The question is at which biaxial strain in the (001) plane the volume per atom of V6GaGe (Pm-3) reaches 13.661 Å³, within 0.020 Å³. Calculations with MACE-MPA-0 in MACE answer it. Runs are available only at -1, 0, +1 and +2 %.

At 0 %, the first run gives 13.371 Å³. The last result was too low. The next setting was chosen on the side indicated by a known effect. That effect is that stretching a crystal usually gives it more volume. With +1 %, the value is 13.501 Å³. A linear estimate from the last two runs puts the target near +2.2 %. The closest setting is +2 %, which gives 13.670 Å³. The search finished after three runs. The last result is within the tolerance.